Finding the share of C replaced by Ge that gives SiC (P6_3mc) a chosen lattice parameter c

The aim here is to find the share of C replaced by Ge at which the lattice parameter c of SiC (P6_3mc) reaches 11.745 Å, to within 0.100 Å. This was done with calculations using r2SCAN in the unnamed plane-wave code. The calculations were limited to the settings 0, 50, 75 and 100 %. Any answer therefore refers to one of these values rather than to a point in between.

The first run, at 75 %, gives 12.316 Å. The result is too high, and a second point is needed to know which way to go. At 50 % the value is 11.754 Å. This is close enough to 11.745 Å to meet the tolerance, and so the search ended.